From 13 crystals of space group R-3m, a crystal with an elastic constant C11 of 142.6 GPa, within 10.0 GPa, was sought. Each candidate was calculated individually with PBEsol in VASP.

Values of the mean nearest-neighbour distance from earlier calculations are given for all candidates in the table that follows.

\begin{tabular}{lr}
\hline
candidate & mean nearest-neighbour distance (Å) \\
\hline
AgInTe2 & 2.9392 \\
CsScSe2 & 2.9191 \\
Pb2TeS & 3.0335 \\
Cs2HF & 3.0241 \\
ZrVN2 & 2.1364 \\
PbCN2 & 1.5824 \\
Mg2ZnCdS4 & 2.5821 \\
NiO & 2.0601 \\
LuTlS2 & 2.7913 \\
CsLaSe2 & 3.1551 \\
K4CdBi2 & 3.2328 \\
Mg2TeSe & 2.8107 \\
YAuO2 & 2.0712 \\
\hline
\end{tabular}

Earlier results for crystals of space group R-3m showed that those with a larger mean nearest-neighbour distance mostly had a lower elastic constant C11. This guided the choice of candidates.

The search began with NiO, which gave 324.6 GPa. As the last result was too high, the search moved to a larger mean nearest-neighbour distance and took LuTlS2 (2.7913 Å), giving 96.5 GPa. The straight line through the previous two results reached the target at a mean nearest-neighbour distance of about 2.6435 Å. Among those left, Mg2ZnCdS4 was nearest, at 2.5821 Å, and its result was 142.7 GPa. This matched the target of 142.6 GPa within the tolerance, so this crystal was the one being looked for.